A crystal with a wanted elastic constant C33 among crystals of space group R3

We are given 13 crystals of space group R3 and need one with an elastic constant C33 of 259 GPa, to within 10 GPa. Candidates are calculated one by one using PET-OMat-S+D3(BJ) in UPET.

For each candidate, the mean nearest-neighbour distance from earlier calculations is listed here.

| candidate | mean nearest-neighbour distance (Å) |
|---|---|
| SnPbCl6 | 2.52 |
| Sn3Se4S2 | 2.66 |
| SnPbI6 | 2.95 |
| Y2GaN3 | 2.09 |
| Si3Ge3N8 | 1.76 |
| SnPbBr6 | 2.70 |
| AlGa4InAs6 | 2.47 |
| Ge3Sn3N8 | 1.90 |
| LaFe2BiO6 | 2.08 |
| Zr3Ge3N8 | 1.90 |
| Hf3Si3N8 | 1.80 |
| Zr3Si3N8 | 1.81 |
| BiSbI6 | 3.04 |

Among crystals of space group R3, earlier results show that the elastic constant C33 is mostly lower where the mean nearest-neighbour distance is larger. This rule guides the search.

The first candidate is SnPbCl6, whose elastic constant C33 comes out as 17 GPa. Too low, then. Next is Hf3Si3N8, whose mean nearest-neighbour distance of 1.80 Å is smaller, and it yields 371 GPa. From a linear estimate, the target corresponds to a mean nearest-neighbour distance near 2.03 Å. The closest remaining crystal is LaFe2BiO6, at 2.08 Å, and its result is 189 GPa. To bring the value up, the next candidate has a smaller mean nearest-neighbour distance: Ge3Sn3N8 (1.90 Å). It returns 265 GPa. That result matches the target of 259 GPa, and the search stops after four runs.